This search looks for an elastic constant C11 of 238 GPa, within 8 GPa, among 14 crystals with the half-Heusler structure. Each candidate is calculated in turn with PET-OMAD-S in UPET. The table gives the volume per atom of the candidates, taken from earlier calculations.

```
candidate,volume per atom (Å³)
MgAuSb,22.39
YGaPb,26.85
TiAlAu,18.41
YNiSb,20.55
YPtSb,23.23
LiZnAs,16.93
HfAlAu,20.08
TiCoSb,16.41
PdPtSi,15.09
ScAuSn,22.00
ZrAlAu,20.39
MgInGe,24.01
InAuPd,20.26
CdAgSb,23.43
```

Earlier results for crystals with the half-Heusler structure show that a larger volume per atom mostly goes with a lower elastic constant C11. This trend guides the choice of candidates.

Our first candidate, InAuPd, yields 100 GPa. This falls short of the target. The next candidate has a smaller volume per atom. We choose PdPtSi, with 15.09 Å³, which yields 243 GPa. PdPtSi meets the target with 243 GPa. The search took two runs.